## Finding the strain along [001] under uniaxial stress that gives BaSrZr2O6 (Amm2) a chosen transverse strain

The aim is to find the strain along [001] under uniaxial stress at which BaSrZr2O6 (Amm2) has a transverse strain of 0.334 %, within 0.060 %. Method: SevenNet-0 in SevenNet. Runs are possible only at the following settings: -2.4, -1.2, +1.2 and +2.4 %.

At +2.4 % the result is −0.581 %. +1.2 % comes next, because a crystal that is stretched in one direction usually shrinks across it and the value so far is too low. It gives −0.301 %. A linear estimate from the last two runs puts the target near −1.5 %. The closest setting, −1.2 %, gives 0.319 %. This meets the target of 0.334 % within the tolerance, and the search ends after three runs.

The runs, in the order in which they were carried out, are as follows.

```
strain (%)  transverse strain (%)
2.4                        −0.581
1.2                        −0.301
−1.2                        0.319
```